### Matching a wanted formation energy within a set of crystals that contain aluminium

Among 12 crystals that contain aluminium, one was sought whose formation energy came to -2.33 eV/atom, to within 0.05 eV/atom. The candidates were calculated one by one with r2SCAN, using VASP. The mean nearest-neighbour distance of each candidate was known from earlier calculations and is listed in the following table.

| candidate | mean nearest-neighbour distance (Å) |
|---|---|
| Al4NiRhRu2 (Pmm2) | 2.52 |
| AlCuAg2 (C2/c) | 2.62 |
| Al4As3P (I-42m) | 2.41 |
| AlGaIn4P6 (Cm) | 2.47 |
| Ti3NbAl12 (Im-3m) | 2.79 |
| AlGeP (P3m1) | 2.38 |
| AlGa3Ag4S8 (C2) | 2.34 |
| YScAl2N4 (P4mm) | 1.99 |
| Sc2AlIn3N6 (Pm) | 2.22 |
| ScAl2Ag3O6 (C2/m) | 1.98 |
| NbAlNiRu (P4mm) | 2.57 |
| AlGa2Sb3 (Imm2) | 2.66 |

Previous results had indicated that, among crystals that contain aluminium, a larger mean nearest-neighbour distance usually meant a higher formation energy, and candidates were chosen with this in view.

The first candidate was AlGa2Sb3, whose formation energy came out at -0.24 eV/atom. As the value was above the target, ScAl2Ag3O6 was calculated next, having a smaller mean nearest-neighbour distance, 1.98 Å. It gave -2.30 eV/atom. This crystal was therefore the one sought, and the search ended after two runs.